This entry seeks the share of Se replaced by Te at which MgZnSe2 (R3m) has a volume per atom of 29.034 Å³. A deviation of 0.300 Å³ is accepted. The runs use PBEsol in the unnamed plane-wave code. Each run must use one of the settings 0, 25, 50, 75 and 100 %.

A first calculation at 50 % yields 27.346 Å³. The target is higher. With one run only, the way to go is unclear. The next run is at 0 %. It gives 24.218 Å³. Drawing a straight line through the last two results gives about 77 %. The closest setting available is 75 %. It yields 28.984 Å³. This lies within the tolerance, and the search ends.

Table of runs, in order of calculation:

```
share replaced (%)	volume per atom (Å³)
50	27.346
0	24.218
75	28.984
```